# Finding the biaxial strain in the (100) plane that gives BaTiO3 (Amm2) a chosen volume per atom

We want to find the biaxial strain in the (100) plane at which BaTiO3 (Amm2) has a volume per atom of 12.847 Å³, give or take 0.030 Å³. The runs use PBEsol in VASP 6.6.1. The choice is limited to -2, -1, 0, +1 and +2 %. Runs at other settings are not possible.

We start at -1 % and obtain 12.676 Å³.

The result so far is too low, and stretching a crystal usually gives it more volume. On that basis the search continues with 0 %, which returns 12.848 Å³.

This is within the tolerance, so the search ends here.